### Finding a crystal with a chosen volume per atom among crystals of three elements

Among 10 crystals of three elements, we look for one with a volume per atom of 13.41 Å³ within 0.80 Å³, calculating the volume per atom with MACE-MPA-0+D3(BJ) in MACE 0.3.16 for one candidate at a time.

We start from the known mean atomic mass of the candidates, listed below.

```
candidate         mean atomic mass (u)
ScHO2 (R-3m)                     19.49
Zn3CdO4 (Cm)                     46.57
LaSO (Cmce)                      62.32
ZrSiO4 (Imm2)                    30.55
ZnAl2O4 (spinel)                 26.19
In2SeS (P6_3mc)                  85.17
Cd4HgSe5 (P3m1)                 104.51
KScO2 (I4_1/amd)                 29.01
Ga2CdS4 (spinel)                 54.30
Cd8Te5Se3 (Pm)                  110.89
```

Earlier results for crystals of three elements show that those with a higher mean atomic mass mostly have a larger volume per atom. This guides the choice of candidates. We begin with ZnAl2O4, which gives 9.58 Å³. The result is too low. A higher mean atomic mass points to Zn3CdO4, with 46.57 u, and the calculation gives 13.15 Å³. This crystal is the one the search looks for, so it ends here.